**Fe4Ni (Fmmm) and share of Fe replaced by W: a step-by-step search for a wanted volume per atom**

Here we search for the share of Fe replaced by W that brings the volume per atom of Fe4Ni (Fmmm) to 14.636 Å³, to within 0.200 Å³. Each trial is a calculation with PBEsol in VASP 6.6.1. Only 0, 12.5, 50, 87.5 and 100 % are available as settings for the runs, and any answer must be chosen from among them.

Our first calculation, at 12.5 %, yields 11.281 Å³. The value falls short of the target, but we need a second point to see the trend. At 50 % we obtain 12.300 Å³. That step helped, though not enough. Going further, to 100 %, we get 14.698 Å³. This is close enough to 14.636 Å³ to count as a match, so no further runs are needed. In total we made three runs.